The question here is at which biaxial strain in the (100) plane the maximum atomic spin moment of BaCaMn2Bi4 (P4mm) reaches 3.490 μB, within 0.003 μB, and calculations with PBEsol in GPAW are used to answer it. Only the settings -2, -1, 0, +1 and +2 % are open to calculation, which means that the value in question has to be located within this fixed set.

The first run, at 0 %, gives 3.516 μB.
This is too high, and since a single run does not show which way to go, a second run is made at +1 %. It gives 3.546 μB.
Taking the last two results as lying on a straight line gives an estimate of about −0.9 % for the target. The closest setting available is −1 %, where the calculation gives 3.497 μB.
Since the last step moved towards the target without reaching it, the setting is carried on to −2 %, which yields 3.482 μB.
The search therefore stops here. The target value 3.490 μB lies between the results for the adjacent settings −2 % and −1 %, but both miss it by more than the tolerance allows. The better of the two is −1 %, with 3.497 μB, while a straight line through both results meets the target at approximately −1.5 %.